The question is which of 13 crystals that contain germanium has a minimum direct gap of 1.321 eV, within 0.030 eV. The minimum direct gap is calculated for one candidate at a time with r2SCAN in GPAW 26.7.0. These calculations start from structures that had already been relaxed with rev-vdW-DF2.

Below are the candidates together with their mean atomic mass, which is known already.

<table>
<tr><th>candidate</th><th>structure</th><th>mean atomic mass (u)</th></tr>
<tr><td>Ge2SeS</td><td>Pmn2_1</td><td>64.07</td></tr>
<tr><td>ZnGeO2</td><td>Cm</td><td>42.50</td></tr>
<tr><td>AlGe2SbS5</td><td>P3m1</td><td>50.48</td></tr>
<tr><td>Y2Ge2Te5</td><td>P-3m1</td><td>106.79</td></tr>
<tr><td>GeS</td><td>Pnma</td><td>52.34</td></tr>
<tr><td>Ge4Se3S</td><td>Pmc2_1</td><td>69.94</td></tr>
<tr><td>GeSnSeS</td><td>Pm</td><td>75.59</td></tr>
<tr><td>Ge4SeS3</td><td>Pm</td><td>58.21</td></tr>
<tr><td>GeBiSb3Te7</td><td>P3m1</td><td>128.34</td></tr>
<tr><td>Ge2SeS</td><td>Amm2</td><td>64.07</td></tr>
<tr><td>InGeBi3Te7</td><td>P3m1</td><td>142.30</td></tr>
<tr><td>Ge2SeS</td><td>P2_1/m</td><td>64.07</td></tr>
<tr><td>GeSe</td><td>wurtzite</td><td>75.80</td></tr>
</table>

For crystals that contain germanium, earlier results show that the minimum direct gap is mostly smaller where the mean atomic mass is higher, so the search follows that trend.

First up is GeBiSb3Te7, with a result of 0.242 eV.

Being too low, this calls for a candidate with a mean atomic mass that is lower. Ge2SeS (Pmn2_1), at 64.07 u, gives 1.278 eV.

The result is too low, so a crystal whose mean atomic mass is lower comes next. That is Ge4SeS3 (58.21 u), which gives 1.350 eV.

Since this meets the target value 1.321 eV, the search is finished.